We want the pressure at which AuCl3 (P2_1/c) has a lattice parameter b of 10.730 Å, within 0.010 Å. To find it, runs are made with r2SCAN+D3(BJ) in VASP 6.6.1. Calculations can be run only at the following settings: 0, 0.5, 1, 1.5 and 2 GPa.

Starting at 1 GPa, we obtain 10.797 Å. The current value is too high. It is known that pressure usually shortens the lattice parameters, so the appropriate next step is 2 GPa, for which the value is 10.657 Å.

A linear estimate from the last two runs puts the target at roughly 1.48 GPa. We therefore run at 1.5 GPa, the closest available setting, and obtain 10.725 Å. The value lies inside the tolerance, so the search finishes with three runs.